For BaCaZr2O6 (Imm2), the shear strain between [001] and [010] was sought at which the band gap equals 3.735 eV to within 0.003 eV, using CP2K with PBE. These calculations start from structures relaxed with a different method, PBEsol. Of all conceivable settings, runs are possible only at 0, +1.5, +3 and +4.5 %.

The search was started at +4.5 %, where a value of 3.653 eV was obtained.

The first run was made at the extreme end of the available settings, and its result was too low. Only settings on one side therefore remain, and +1.5 % was taken next. It gave 3.729 eV.

The change was in the right direction but insufficient, and 0 % was therefore tried next, yielding 3.742 eV.

No setting meets the target. The target of 3.735 eV lies between the results for the neighbouring settings 0 % and +1.5 %, but neither is within the tolerance. The closest result, 3.729 eV, was obtained with +1.5 %. Linear interpolation between the two results reaches the target at about +0.8 %.

The sequence of runs is reproduced in the table that follows.

\begin{tabular}{lr}
\hline
strain (\%) & band gap (eV) \\
\hline
4.5 & 3.653 \\
1.5 & 3.729 \\
0 & 3.742 \\
\hline
\end{tabular}